**A search of crystals of space group P4/nmm that contain tellurium for a given band gap**

Exercise: which of 12 crystals of space group P4/nmm that contain tellurium has a band gap of 0.817 eV, within 0.070 eV? The band gap is calculated one candidate at a time with PBE in FLEUR. The geometries used here come from an earlier relaxation with PBEsol.

For all candidates, the mean atomic mass is available beforehand:

```
candidate  mean atomic mass (u)
VCuTeO                     64.5
BaLiTeF                    72.7
LaSbTe                    129.4
BaAgTeF                    97.9
PrSbTe                    130.1
CuBiTeO                   104.0
PrTaTe                    149.8
BaAuTeF                   120.2
LaCuTeO                    86.5
BaCuTeF                    86.9
KAgTe                      91.5
SnPbTe2                   145.3
```

The choice is guided by a trend seen in earlier results for crystals of space group P4/nmm that contain tellurium: a higher mean atomic mass mostly comes with a smaller band gap.

We begin with BaAuTeF and obtain 0.681 eV. The result falls short of the target. We therefore choose CuBiTeO, whose mean atomic mass is lower (104.0 u), and obtain 0.000 eV. The rule of thumb fails for CuBiTeO: its result is further from the target. The mean atomic mass does not account for everything, so the search goes on. Since that is too low, BaLiTeF is run next for its lower mean atomic mass (72.7 u). It gives 2.655 eV. From the last two results, a linear estimate gives a mean atomic mass of roughly 94.4 u. Among the candidates left, KAgTe is nearest with 91.5 u. The result is 0.831 eV. At 0.831 eV, KAgTe fulfils the condition, and the search is complete after four runs.